For MgTe (rock salt), we seek the biaxial strain in the (001) plane that brings the minimum direct gap to 2.237 eV, allowing a deviation of 0.009 eV. The values come from Quantum ESPRESSO calculations with PBEsol. Calculations are available at 0, +0.5, +1 and +1.5 % and at no other settings.

The search opens with a run at +1.5 %, which gives 2.047 eV. The first run was placed at one end of the range of settings, and its result came out too low. Only settings on one side are left to try, so the search moves to +0.5 %, which gives 2.168 eV.

Drawing a straight line through the two latest points, one expects the target at roughly −0.07 %. At 0 %, the nearest setting available, the calculation gives 2.233 eV. The target of 2.237 eV is thereby met within the tolerance, after three runs in all.